At which pressure does BaS (rock salt) have a lattice parameter a of 6.3542 Å, to within 0.0030 Å? We address this with r2SCAN calculations in VASP 6.6.1. Only the settings 0, 0.5, 1 and 1.5 GPa were available for the runs.

Run one is at 0 GPa, with a result of 6.4216 Å. The value obtained so far is too high. Since pressure usually shortens the lattice parameters, the search moves to 1 GPa. This run gives 6.3764 Å. The last two runs suggest, on a straight line, a setting of about 1.49 GPa. The closest available choice is 1.5 GPa, which gives 6.3553 Å. The result is within the tolerance. No further runs are needed.